**Finding the biaxial strain in the (001) plane that gives YGaN2 (P-4m2) a chosen band gap**

The task is to find the biaxial strain in the (001) plane at which YGaN2 (P-4m2) has a band gap of 0.453 eV, to within 0.006 eV. The calculations use LDA in FLEUR MaX-R8.1. The atomic positions and cell shapes come from an earlier relaxation with PBEsol. Only the following settings are available for runs: -3, -2, -1 and 0 %.

The first run, at 0 %, gives 0.370 eV.

An initial calculation at the limit of the range gave a value below the target. Only settings in one direction are therefore left, and -1 % follows with 0.411 eV.

A straight line through the last two runs reaches the target at about -2.0 %. The nearest available setting is -2 %, which gives 0.451 eV.

We have reached the target of 0.453 eV within the tolerance, which ends the search.

It helps to see all the runs together. The table gives them in the order in which they were done.

| strain (%) | band gap (eV) |
|---|---|
| 0 | 0.370 |
| -1 | 0.411 |
| -2 | 0.451 |